The task is to find which of 14 crystals of space group Pmn2_1 has a formation energy of -0.13 eV/atom, to within 0.03 eV/atom. The formation energy is calculated for one candidate at a time with LDA in SIESTA.

Each candidate's mean atomic mass is known in advance, as shown here.

| candidate | mean atomic mass (u) |
|---|---|
| Ru2SiGe | 75.7 |
| WMoTe4 | 131.7 |
| WMoS4 | 68.0 |
| Ga2In4Sb3As3 | 99.1 |
| CoNiSi2 | 43.4 |
| NiRuSi2 | 54.0 |
| WMoSe4 | 99.3 |
| ZrHfAs4 | 94.9 |
| ZrTiSi2 | 48.8 |
| ZrCoSi2 | 51.6 |
| PtRuSiGe | 99.2 |
| WSnO5 | 54.6 |
| PtWSe4 | 115.8 |
| ZrPtSi2 | 85.6 |

Past results for crystals of space group Pmn2_1 suggest that a higher mean atomic mass mostly means a higher formation energy, and this is used to guide the search. The first calculation, for ZrTiSi2, yields -0.94 eV/atom. The value falls short of the target. We therefore moved to ZrHfAs4, whose mean atomic mass is higher at 94.9 u, and obtained -0.89 eV/atom. Next comes WMoTe4, chosen for its higher mean atomic mass of 131.7 u because the last result was too low, and it yields -0.13 eV/atom. That matches the target of -0.13 eV/atom, so this is the crystal being looked for.